For MgIn (Amm2), we searched for the share of In replaced by Zn that brings the volume per atom to 21.372 Å³, allowing a deviation of 0.300 Å³, using PBE as implemented in VASP. Runs are available at 0, 33.3, 50, 83.3 and 100 % and at no other settings.

At 33.3 %, the starting point, the result is 22.393 Å³.

Since the result is too high and one run alone does not show the direction, a second run followed at 83.3 %. It yields 19.859 Å³.

The linear estimate based on the last two runs is about 53 %. Running at 50 %, the nearest setting on offer, gives 21.532 Å³.

This is close enough to 21.372 Å³ to satisfy the tolerance, and the search stops at this point.